# The volume per atom of crystals of four elements and the choice of a candidate

Calculations with PW91 in GPAW, made for one candidate at a time, are to find which of 10 crystals of four elements has a volume per atom of 22.324 Å³, within 0.600 Å³.

The search can draw on the mean atomic mass of each candidate, already known and given in the table below.

| candidate | structure | mean atomic mass (u) |
|---|---|---|
| AlGaSbP | Pmm2 | 62.36 |
| LaYGa2O6 | R32 | 46.33 |
| KNaTa2O6 | R3 | 52.00 |
| AlGaCu2O4 | P-3m1 | 35.97 |
| AlGaInAs3 | Imm2 | 72.72 |
| InAuPdSb | P3m1 | 134.99 |
| Cd3HgSeS3 | P3m1 | 89.12 |
| AlGaIn2Se6 | P-6m2 | 80.02 |
| In4SbAsP2 | P-4m2 | 89.74 |
| Li2AsPSe4 | P1 | 54.46 |

Earlier results for crystals of four elements show that those with a higher mean atomic mass mostly have a larger volume per atom. This relation guides the choice among the candidates.

First, AlGaInAs3 is calculated. Its volume per atom comes out as 25.439 Å³. Since the value is too high, AlGaSbP is chosen next for its lower mean atomic mass of 62.36 u. It yields 25.157 Å³. This is too high, so a crystal with a lower mean atomic mass comes next: LaYGa2O6, with a mean atomic mass of 46.33 u. It gives 11.878 Å³. A straight line through the last two results suggests a mean atomic mass near 58.94 u. Li2AsPSe4, at 54.46 u, is the nearest remaining candidate and yields 22.220 Å³. The result agrees with 22.324 Å³ within the tolerance, which identifies this crystal as the one sought.